To establish the strain along [0001] under uniaxial stress at which the volume per atom of FeNiBi2O6 (R3) equaled 11.338 Å³ to within 0.009 Å³, a series of PBEsol calculations was run in VASP. Only the settings 0, +0.75, +1.5 and +2.25 % were available for the calculations.

A first calculation was performed at 0 % and yielded 11.312 Å³. It is known that stretching a crystal usually gives it more volume. As the current value was too low, +0.75 % was tried next and yielded 11.358 Å³. The search ended without a match. The neighbouring settings 0 % and +0.75 % bracketed the target of 11.338 Å³, yet both results were outside the tolerance. +0.75 % came closest, at 11.358 Å³, and a straight line between the two results reached the target at roughly +0.42 %.